### Searching among crystals of two elements for a crystal with a chosen minimum direct gap

Target for this search: a minimum direct gap of 0.82 eV, within 0.20 eV, among 10 crystals of two elements. Candidates are calculated in turn with MS0 in VASP.

Each candidate comes with a known mean atomic mass, listed here.

\begin{tabular}{lr}
\hline
candidate & mean atomic mass (u) \\
\hline
MoSi2 (P6\_222) & 51 \\
TiO2 (I4\_1/amd) & 27 \\
CdTe (zinc blende) & 120 \\
AlSe (I4/mmm) & 53 \\
Y2O3 (P-3m1) & 45 \\
CdTe (P3\_121) & 120 \\
WO3 (ReO3 type) & 58 \\
CrSi2 (P6\_222) & 36 \\
SnS2 (I-42d) & 61 \\
BeO (P4\_2/mnm) & 13 \\
\hline
\end{tabular}

Guiding the choice is a rule from earlier results for crystals of two elements: as mean atomic mass rises, minimum direct gap mostly falls.

The search begins with AlSe, which gives 1.92 eV. Since the result is above the target, SnS2 is chosen next for its higher mean atomic mass of 61 u. Its result is 2.48 eV. The result for SnS2 moved away from the target, against the rule of thumb, so mean atomic mass is not all that counts. The search goes on. Since the result is too high, CdTe (zinc blende) is chosen next for its higher mean atomic mass of 120 u, and it gives 0.95 eV. With 0.95 eV, CdTe (zinc blende) meets the target after three runs.